For ZnS (zinc blende), we look for the strain along [110] under uniaxial stress giving a transverse strain of −0.28 %, accepting results within 0.03 %. The calculations use PBE in VASP 6.6.1. Only the settings -1, -0.5, +0.5 and +1 % are available for runs in this workflow.

A first calculation at +0.5 % returns −0.15 %. Because a crystal that is stretched in one direction usually shrinks across it and the current value is too high, the workflow selects +1 % as the next setting. It returns −0.28 %. As this falls within the tolerance, the search is complete after two runs.